For BN (wurtzite), we search for the shear strain between [1-100] and [0001] that yields a minimum direct gap of 8.265 eV, allowing a deviation of 0.008 eV. Each trial is a calculation with PBE in PySCF. The structures used here were not relaxed with the same method but had been relaxed beforehand with PBEsol. In answering it, we can draw only on calculations at 0, +1.5, +3 and +4.5 %, the settings at which runs are possible.

Starting at +1.5 %, we obtain 8.308 eV. Because the value exceeds the target and one point alone does not reveal the trend, we add a run at 0 %, which yields 8.323 eV. A linear estimate from the last two runs places the target at roughly +5.8 %, so the next run is at the nearest available setting, +4.5 %. It gives 8.165 eV. The results at +1.5 % and +4.5 % fall on either side of the target. A run at +3 %, in between, yields 8.267 eV. This meets the target of 8.265 eV within the tolerance, and so the search is finished.